The maximum zone-centre phonon frequency without LO shift of Sn (P6_3/mmc) as a function of biaxial strain in the (11-20) plane, with a search for a target value

Here I determine, with PET-OMat-S calculations in UPET 0.3.1, the biaxial strain in the (11-20) plane at which Sn (P6_3/mmc) has a maximum zone-centre phonon frequency without LO shift of 188.92 cm⁻¹ within 0.60 cm⁻¹. The available settings are -3, -2, -1 and 0 %, and I have no runs between them.

I start at 0 %, which gives 180.26 cm⁻¹. The first run uses the setting at one end of the range and gives a value that is too low. Only settings on one side remain, so -1 % comes next. It gives 184.87 cm⁻¹. From a straight line through the last two points, the target should lie at about -1.9 %. The closest setting I can use is -2 %, and it gives 188.61 cm⁻¹. This result is within the tolerance, which ends the search after three runs.